For Al4Ga4AsP7 (P3m1), the strain along [0001] under uniaxial stress giving a mean nearest-neighbour distance of 2.361 Å within 0.001 Å is located by calculations with PBEsol in VASP. Runs can be performed at -1, -0.5, 0, +0.5 and +1 %, and at no other setting.

The first run, at 0 %, gives 2.368 Å. It is known that stretching a crystal usually moves its atoms apart. As the value was too high, the search moved to −1 %, and the result was 2.361 Å. This is within the tolerance, and the search was stopped after two runs.